For WMoO6 (P4/mmm) I look for the pressure that brings the lattice parameter c to 7.5331 Å, give or take 0.0040 Å, using LDA in VASP 6.6.1. Runs are possible at 0, 2.5, 5 and 7.5 GPa only, so I have to work with those points.

The first setting I try is 0 GPa. Result: 7.5606 Å. Pressure usually shortens the lattice parameters. With the current value too high, that points me to 5 GPa, and the run there gives 7.5118 Å. Taking the last two points as a straight line puts the target at roughly 2.8 GPa, so I go to 2.5 GPa, the nearest setting. It gives 7.5356 Å. That is within the tolerance, so I stop here after three runs.